Determination of the share of Nb replaced by Ti that yields a prescribed lattice parameter b in ZrNbN2 (P4/mmm)

At which share of Nb replaced by Ti does the lattice parameter b of ZrNbN2 (P4/mmm) come to 4.406 Å, within 0.003 Å? This is determined below with PBEsol in the unnamed plane-wave code. The settings considered here are restricted to 0, 33.3, 66.7 and 100 %.

Starting at 66.7 %, the calculation gives 4.433 Å. Since the value is too high and the direction of change is not yet known, a second calculation is carried out at 0 %, yielding 4.464 Å. Since the value departed from the target, the direction is reversed and 100 % is examined, giving 4.408 Å. The target of 4.406 Å is thus reached at 100 %, with 4.408 Å.

For reference, the runs discussed above are collected in the table below in the sequence in which they were carried out.

```
share replaced (%)  b (Å)
66.7                4.433
0                   4.464
100                 4.408
```